This search looks for a crystal among 8 crystals of space group I4_1/amd whose electronic permittivity comes to 5.733, to within 0.070. Each is calculated in turn with LDA in VASP 6.6.1.

For each candidate, band gap is already known from earlier calculations:

```json
[
  {"candidate": "ZrO2", "band gap (eV)": 3.885},
  {"candidate": "LaAsO4", "band gap (eV)": 3.950},
  {"candidate": "TiO2", "band gap (eV)": 2.037},
  {"candidate": "HfO2", "band gap (eV)": 4.343},
  {"candidate": "HfSiO4", "band gap (eV)": 5.416},
  {"candidate": "HfTiO4", "band gap (eV)": 3.585},
  {"candidate": "CeO2", "band gap (eV)": 1.717},
  {"candidate": "SnO2", "band gap (eV)": 1.697}
]
```

Guide for the selection: in earlier results for crystals of space group I4_1/amd, band gaps and electronic permittivities mostly move in opposite directions.

Starting point LaAsO4, result 3.689.

This lies below the target. A crystal with a smaller band gap is tried next: CeO2, at 1.717 eV. The result is 5.773.

Target met. This crystal ends the search after two runs.